To find a volume per atom of 14.7 Å³ within 0.4 Å³ among 9 crystals that contain sodium, the candidates are calculated one by one with vdW-DF-cx in VASP 6.6.1. The table below lists each candidate together with its mean atomic mass, which is known beforehand.

```
candidate,mean atomic mass (u)
Na2S3 (Cmc2_1),28.43
Na2Se2S (Cmc2_1),47.20
Na2Se3 (Cmc2_1),56.58
NaN3 (C2/m),16.25
NaIn3 (Cu3Au type),91.86
Na4SeS5 (Cm),33.12
NaZnCO3F (P-6m2),23.91
Na4Se5S (Cm),51.89
NaAg2 (cubic Laves),79.58
```

Earlier results for crystals that contain sodium show that those with a higher mean atomic mass mostly have a larger volume per atom. This guides the choice of candidates.

1. The calculation for Na4Se5S, taken first, yields 23.9 Å³.
2. Too high a value calls for a lower mean atomic mass, so NaN3 (16.25 u) follows. It gives 14.7 Å³.

This crystal matches the target 14.7 Å³, so the search stops here after two runs.